Among 13 crystals that contain arsenic, the search is for a crystal with a volume per atom of 39.18 Å³, allowing 0.40 Å³. Each candidate's volume per atom is computed in turn with r2SCAN in VASP.

As a guide, the following table gives the mean atomic mass of each crystal, already known.

```
candidate         mean atomic mass (u)
MnAs (NiAs type)                    65
Ga3InAs4 (Pmm2)                     78
Ga4SbAs3 (I-42m)                    78
CsAs (CsCl type)                   104
InAs (I-4m2)                        95
AlAs (NiAs type)                    51
GaAlAs2 (P4/mmm)                    62
Ga3AlAs4 (P-43m)                    67
Si3As2 (P-3m1)                      47
La2AsN (P4/mmm)                     92
As2S (I4_1/amd)                     61
InAs (NiAs type)                    95
Al3InAs4 (P-43m)                    62
```

Among crystals that contain arsenic, previous calculations indicate that a higher mean atomic mass usually goes with a larger volume per atom. This trend informs which candidate to examine next.

For MnAs, the first crystal examined, the result is 17.38 Å³. Since the value is too low, the next candidate should have a higher mean atomic mass. CsAs, with 104 u, gives 39.05 Å³. With this value close to 39.18 Å³, the search has found its crystal after two runs.